The aim is to find which of 14 films that contain tellurium has a work function of 3.897 eV, within 0.040 eV, calculating one candidate at a time with PBEsol in VASP 6.6.1. From earlier calculations, mean nearest-neighbour distance is already known for each candidate:

| candidate | crystal structure | film | mean nearest-neighbour distance (Å) |
|---|---|---|---|
| Tl2NiSnTe4(100) | I-42m | 4.2 Å | 2.752 |
| RuTe2(010) | Pnnm | 9.6 Å | 2.561 |
| Bi4Te2Se(11-20) | R-3m | 6.6 Å | 2.950 |
| Co3Te4Se2(010) | – | 9 Å, Se at the surface | 2.432 |
| PtReTe2S2(110) | Imm2 | 5.1 Å | 2.396 |
| SnPbTe2(11-20) | R-3m | 6.8 Å | 3.076 |
| GeSb2Te2Se2(10-11) | R-3m | 3.5 Å | 2.745 |
| TiTe2(001) | Fd-3m | 8.1 Å | 2.681 |
| PdPtTe2(010) | P2_1/m | 8.0 Å | 2.584 |
| RhTe2(10-10) | CdI2 type | 16.9 Å | 2.596 |
| Ni3TeSe2(11-20) | – | 10 Å, Te at the surface | 2.347 |
| LuTe(11-20) | NiAs type | 10.0 Å | 2.914 |
| Rh3Te2(100) | Cmcm | 5.5 Å | 2.581 |
| Cr2SbTe(11-20) | P-6m2 | 4.0 Å | 2.652 |

Guiding the choice is a rule from earlier results for films that contain tellurium: as mean nearest-neighbour distance rises, work function mostly falls.

1. The search begins with PdPtTe2(010), which gives 4.644 eV.
2. Since the result is too high, LuTe(11-20) is chosen next for its larger mean nearest-neighbour distance of 2.914 Å, and it gives 3.205 eV.
3. Next, Tl2NiSnTe4(100) is chosen, since its mean nearest-neighbour distance of 2.752 Å lies nearest to the 2.755 Å given by a straight line through the last two results. It gives 4.622 eV.

Closest so far is LuTe(11-20), at 3.205 eV. Based on the results and the search rule, the wanted mean nearest-neighbour distance lies between 2.752 Å and 2.914 Å, but none of the candidates still untried falls there. The search is therefore closed without a match.